A crystal with the wanted minimum direct gap among crystals that contain tin

We looked for a crystal with a minimum direct gap of 2.875 eV, give or take 0.070 eV, among 9 crystals that contain tin. Candidates were calculated one by one with HSE06 in VASP 6.6.1. All geometries were relaxed with rVV10 first, and the values here were calculated on those. The mean atomic mass is already known for every candidate and is listed below.

| candidate | mean atomic mass (u) |
|---|---|
| GeSnBi4Te8 (C2/m) | 146.3 |
| SnO (Pmn2_1) | 67.4 |
| CdSn5S6 (Pm) | 74.9 |
| Ge4Sn4Te9S3 (P1) | 100.5 |
| CdSn5O6 (Pm) | 66.8 |
| SnSb2Te4 (R-3m) | 124.7 |
| SnPbO2 (I-4m2) | 89.5 |
| Sn4TeSeS2 (Pm) | 93.2 |
| SnPbO2 (Cmc2_1) | 89.5 |

Since earlier results for crystals that contain tin show a higher mean atomic mass mostly going with a smaller minimum direct gap, the search follows that pattern when choosing candidates. The first candidate is Sn4TeSeS2, with a minimum direct gap of 1.181 eV. Too low. We move to a lower mean atomic mass and try SnO (67.4 u), which gives 2.827 eV. This crystal is the one we were after, and the search ends.